**Volume per atom of Ga5As3P2 (R3m) as a function of biaxial strain in the (0001) plane**

Target: volume per atom of Ga5As3P2 (R3m) equal to 21.139 Å³ (tolerance 0.080 Å³). Varied: biaxial strain in the (0001) plane. Method: PBE, CP2K 2026.2. Calculations are available only at -4.5, -3, -1.5 and 0 %.

The search starts at 0 %, which gives 22.755 Å³. The current value is too high. Since stretching a crystal usually gives it more volume, the next setting is -3 %, which gives 21.692 Å³. A straight line through the last two runs reaches the target at about -4.6 %. The nearest available setting is -4.5 %, which gives 21.174 Å³. The result matches 21.139 Å³ within the tolerance. The search ends after three runs.